We want to find, among 12 crystals of three elements, one whose maximum zone-centre phonon frequency without LO shift is 527.08 cm⁻¹ to within 20.00 cm⁻¹. Each candidate is calculated in turn with MACE-MPA-0 in MACE 0.3.16. Earlier calculations already give the volume per atom of each candidate, as listed in the table below.

```
candidate,volume per atom (Å³)
AlGa2As3 (P3m1),23.54
LaWO4 (Cmmm),15.04
W4MoC5 (Cm),10.25
Si7GeC8 (R3m),10.76
Hf3Bi2S3 (P-62m),23.82
VMn2Tl (Heusler),15.26
CaZn6O7 (Imm2),13.09
Co2NiSi6 (I4/mmm),13.08
Al2InAs3 (I-4m2),25.26
Li3FeN2 (Ibam),9.27
Ir8Si7Ge (Cm),14.62
CsErSe4 (P4/nbm),29.65
```

The choice is guided by a pattern seen in earlier results for crystals of three elements: a larger volume per atom mostly comes with a lower maximum zone-centre phonon frequency without LO shift. A first calculation for Si7GeC8 gives a maximum zone-centre phonon frequency without LO shift of 861.16 cm⁻¹. Because the result is too high, we choose AlGa2As3 next, whose volume per atom of 23.54 Å³ is larger. Its value is 332.50 cm⁻¹. Below target. A candidate with a smaller volume per atom is taken: VMn2Tl, volume per atom = 15.26 Å³, giving 190.69 cm⁻¹. With VMn2Tl the value moved the wrong way, so factors other than the volume per atom must play a part. The search goes on. Because the result is too low, we choose CaZn6O7 next, whose volume per atom of 13.09 Å³ is smaller. Its value is 517.17 cm⁻¹. This crystal therefore fulfils the search, which ends after four runs.